Goal: find which of 14 crystals that contain titanium has a density of 5.515 g/cm³, within 0.200 g/cm³. We calculate the density one candidate at a time with PET-OMat-S+D3(BJ) in UPET 0.3.1. For guidance we list the known mean atomic mass of each candidate:

```
candidate      structure  mean atomic mass (u)
Sr2TiO4           I4/mmm                 41.01
ZrTiS6                Pm                 41.43
TiPtSi      half-Heusler                 90.34
HfTiSn2S8           C2/m                 60.02
BaCaTi2O6          Fm-3m                 36.91
HfTi3N4Cl4          Cmm2                 43.33
RbTiCuN2           P-4m2                 44.98
Ti2GaNi2P            R3m                 52.30
ZrHfTi2O8           Imm2                 41.12
BaTi2PbO6           Amm2                 53.63
ZrTi2Pb3O9          Pmm2                 63.50
Ba2ZrTiO6           Pmm2                 50.97
Li4TiO4             Cmcm                 15.51
La2TiO5             Pnma                 50.71
```

Within crystals that contain titanium, earlier results show that a higher mean atomic mass mostly means a higher density. The search relies on this rule for these crystals only.

1. We start with RbTiCuN2 and get 4.561 g/cm³.
2. Since the value is too low, we try BaTi2PbO6, which has a higher mean atomic mass (53.63 u). Result: 6.847 g/cm³.
3. The linear estimate from the last two results points to a mean atomic mass near 48.59 u. The closest remaining candidate is La2TiO5, at 50.71 u. Result: 5.479 g/cm³.

That settles it. This crystal is the one sought, found after three runs.